# Finding the pressure that gives ZrHf3O8 (R-3m) a chosen minimum direct gap

We ask at which pressure the minimum direct gap of ZrHf3O8 (R-3m) reaches 4.41 eV within 0.01 eV, and answer this with LAK calculations in VASP. Before these calculations, the crystal structures are relaxed with r2SCAN. We compute this quantity only at 0, 5, 10 and 15 GPa.

The search begins at 15 GPa, which yields 4.55 eV. Because the first run sits at an extreme setting and its value exceeds the target, every remaining candidate lies on one side. The next run uses 5 GPa and yields 4.42 eV. This run satisfies the tolerance and completes the search.